We want to find the share of Te replaced by S at which Bi5SbTe9 (Cm) has a lattice parameter b of 4.1523 Å, give or take 0.0200 Å. To do so, we run calculations with MACE-MPA-0+D3(BJ) in MACE. Only the following settings can be computed: 0, 11.1, 55.6, 77.8 and 100 %.

The first run, at 11.1 %, gives 4.3193 Å.

That is too high, and a single run does not show which way to move, so a second run is made at 0 %. It gives 4.3511 Å.

A straight line through the last two runs reaches the target at about 69 %. The nearest available setting is 77.8 %, which gives 4.0604 Å.

Drawing a straight line through the two most recent results points to about 53 %. We take the closest setting, 55.6 %, and get 4.1449 Å.

The target of 4.1523 Å has now been reached closely enough, and the search finishes after four runs.

Taken together, the runs described above look like this, listed in the order they were performed.

```
share replaced (%)	b (Å)
11.1	4.3193
0	4.3511
77.8	4.0604
55.6	4.1449
```